The task is to find, among 11 crystals that contain nickel, one with a density of states at the Fermi level of 1.25 states/eV per atom, to within 0.05 states/eV per atom. Each candidate needs its own PBE calculation in Quantum ESPRESSO. All calculations use geometries relaxed beforehand with PBEsol.

Here is the known mean atomic mass of each candidate.

```
candidate   structure  mean atomic mass (u)
NiCu           P4/nmm                  61.1
NiSi             Pmmn                  43.4
HfVNi2         P4/mmm                  86.7
NiRu        CsCl type                  79.9
NiPtSiGe       Pmn2_1                  88.6
NiSi             Pnma                  43.4
NiSi         P6_3/mmc                  43.4
CoNi2Si6         Immm                  38.3
MnNi3      Cu3Au type                  57.8
NiSi        rock salt                  43.4
FeNi        CsCl type                  57.3
```

We pick candidates with a simple rule that holds for crystals that contain nickel: a higher mean atomic mass usually comes with a higher density of states at the Fermi level. NiSi (rock salt) comes first, with a density of states at the Fermi level of 0.60 states/eV per atom. Too low, so you choose NiCu, whose mean atomic mass is higher at 61.1 u. The calculation gives 1.28 states/eV per atom. The value is close enough to 1.25 states/eV per atom, so this crystal is the answer.